Which of 11 films that contain aluminium has a surface energy of 2.631 J/m², to within 0.070 J/m²? To answer this, the surface energy is calculated candidate by candidate with LDA, using the unnamed plane-wave code.

The following table lists the mean nearest-neighbour distance of each candidate, as known from earlier calculations.

```
candidate          crystal structure    film  mean nearest-neighbour distance (Å)
AlN(110)                 zinc blende  13.8 Å                                 1.85
HfAl3(100)                    I4/mmm   5.9 Å                                 2.78
Al2Ga2As3P(11-20)                R3m   3.9 Å                                 2.34
Al2CoCu(010)                    Cmmm   5.6 Å                                 2.36
AlGaBiAs(11-20)                  R3m   6.3 Å                                 2.51
AlCu(010)                       C2/m   4.0 Å                                 2.45
Al2CoNi(110)                  P4/mmm   7.9 Å                                 2.39
Al2InBSb4(11-20)                 R3m  10.5 Å                                 2.50
Al4C3(11-20)                    R-3m   6.6 Å                                 1.94
Al3Ru2(001)                   I4/mmm  21.4 Å                                 2.50
Al7Ga(11-20)                    R-3m   4.1 Å                                 2.81
```

Earlier results for films that contain aluminium show that those with a larger mean nearest-neighbour distance mostly have a lower surface energy, and this guides the choice of the next candidate. We begin with Al3Ru2(001), and the calculation gives 1.448 J/m². This is too low, so the next candidate should have a smaller mean nearest-neighbour distance. We choose Al4C3(11-20), whose mean nearest-neighbour distance is 1.94 Å, and obtain 2.064 J/m². The result is below the target, so we continue with AlN(110), a candidate with a smaller mean nearest-neighbour distance (1.85 Å), and obtain 2.610 J/m². Since the value falls inside the tolerance, the search ends here with this crystal as the one sought.